This study seeks the biaxial strain in the (100) plane that brings the density of SnSiO4 (P2) to 4.22 g/cm³, within 0.01 g/cm³, by means of PBEsol calculations with GPAW 26.7.0. Calculations could be carried out only at -1.6, -0.8, 0, +0.8 and +1.6 %.

We begin at 0 %, which gives 4.18 g/cm³. The value obtained so far is too low. Since stretching a crystal usually lowers its density, the next run used -0.8 %, which gave 4.22 g/cm³. This value lies within the tolerance, and the search therefore ends after two runs.